The aim is to find the thickness of a hydrogen-capped film with (110) faces at which Si (diamond) has a minimum direct gap of 2.079 eV, to within 0.060 eV. Calculations use PBEsol in Quantum ESPRESSO. Only the settings 3.8, 7.7, 11.5 and 15.4 Å can be computed, and the search is restricted to them.

At 7.7 Å, the first result is 1.107 eV. Too low, but a single run does not tell us the direction. At 3.8 Å the result is 2.053 eV. That meets the target of 2.079 eV within the tolerance. The search ends after two runs.